You wanted to know what strain along [0001] under uniaxial stress brings the band gap of Te (P3_121) to 0.935 eV, give or take 0.010 eV. I ran G0W0@r2SCAN calculations in VASP 6.6.1 to find out. For the geometries, I used structures that had been relaxed with HSE06 beforehand. The set-up only allows runs at -1, -0.5, 0, +0.5 and +1 %, so I can't check any intermediate values.

The first run, at +0.5 %, gave 0.988 eV. Since the result is above the target and one run says nothing about the direction, I ran a second calculation at -0.5 %, which came to 1.100 eV.

Drawing a straight line through the last two results gives about +0.97 % for the target. The closest setting I could use was +1 %, and there the result was 0.930 eV. That falls within the tolerance, so no further runs were needed.